We searched for the biaxial strain in the (001) plane at which Sn4PbSe5 (I4/mmm) had a density of 6.29 g/cm³, allowing a deviation of 0.02 g/cm³. All runs used PET-MAD-S 1.6 in UPET 0.3.1. We could only run calculations at -1.2, 0, +1.2 and +2.4 %, so we limited the search to these settings.

At 0 %, the first calculation gave 6.42 g/cm³.

At this point the value was too high. We knew that stretching a crystal usually lowers its density, so we chose +1.2 % as the next setting, on the side that this pointed to. It gave 6.28 g/cm³.

That result fell within the tolerance of the target, and we ended the search after two runs.